The aim is to find the biaxial strain in the (001) plane at which the in-plane stress of SrFe2P4O14 (P-1) reaches -3.5 GPa, within 0.4 GPa. This is determined with PBEsol calculations in VASP. Runs are available at -3, -1.5, +1.5 and +3 % and at no intermediate or further settings.

The run at +3 % is the first and gives 4.3 GPa. Because more stretching needs more tensile stress, a value that is too high indicates which side to search. The next setting was +1.5 %, and the result was 2.2 GPa. A linear estimate based on the last two runs gives -2.6 %. This is rounded to the nearest available setting, -3 %, which gives -4.3 GPa. The results at -3 % and +1.5 % enclose the target. A run at -1.5 %, which lies between these settings, gives -2.2 GPa. Since -3 % and -1.5 % are neighbours and their results bracket -3.5 GPa without either falling within the tolerance, no setting satisfies the search. The nearest result, -4.3 GPa, belongs to -3 %. By linear interpolation the target would be reached at about -2.4 %.

The runs described above are listed in the following table in order of execution.

```
strain (%)  in-plane stress (GPa)
3                             4.3
1.5                           2.2
-3                           -4.3
-1.5                         -2.2
```